Adjustment of the share of Sc replaced by Ga for a chosen density of ScN (rock salt)

At what share of Sc replaced by Ga does the density of ScN (rock salt) come to 4.828 g/cm³, within 0.200 g/cm³? Calculations with r2SCAN in VASP 6.6.1 provide the answer. I could run the calculations only at the following settings: 0, 25, 50, 75 and 100 %.

The starting point was 100 %, where the value came out as 7.385 g/cm³. Since the first result, taken at the outermost setting, was too high, only one direction was left to explore. The next run used 75 % and returned 6.406 g/cm³. According to a linear estimate, the target lies at about 35 %. The run at 25 %, as close to this as the settings allow, gave 4.881 g/cm³. With this value inside the tolerance, I ended the search, having made three runs.